r2SCAN calculations in the unnamed plane-wave code are used to find the biaxial strain in the (0001) plane at which CdZnS2 (P3m1) has a band gap of 1.67 eV, to within 0.01 eV. Runs are limited to -4.5, -3, -1.5 and 0 %.

Initial setting 0 % gives 1.81 eV. With the first run at one end of the range and its value too high, there is only one direction left to search. −3 % comes next and yields 1.67 eV. That lies close enough to the target of 1.67 eV, and the search stops here after two runs.